Adjusting biaxial strain in the (0001) plane in ZrCdAu6Se6 (R3) until the mean nearest-neighbour distance matches the target

Using PBEsol in GPAW 26.7.0, I vary the biaxial strain in the (0001) plane until the mean nearest-neighbour distance of ZrCdAu6Se6 (R3) is 2.536 Å to within 0.001 Å. I can only run the calculations at -0.75, 0, +0.75 and +1.5 %.

Starting at 0 %, I get 2.531 Å.

Below target. One run is not enough to choose a direction, so next is -0.75 %, giving 2.536 Å. Good enough: the result is within tolerance, and I made two runs in total.